**Finding the strain along [0001] under uniaxial stress at which TiSiC2 (P6_3mc) reaches a target density**

For TiSiC2 (P6_3mc), the strain along [0001] under uniaxial stress is varied until the density comes to 3.45 g/cm³, within 0.01 g/cm³. The calculations use PET-OMat-S in UPET. Calculations are limited to -3, -1.5, 0, +1.5 and +3 %.

A first calculation at 0 % yields 3.48 g/cm³. Because stretching a crystal usually lowers its density, a value that is too high calls for a move toward +1.5 %. That run gives 3.45 g/cm³. This is within the tolerance, and the search ends after two runs.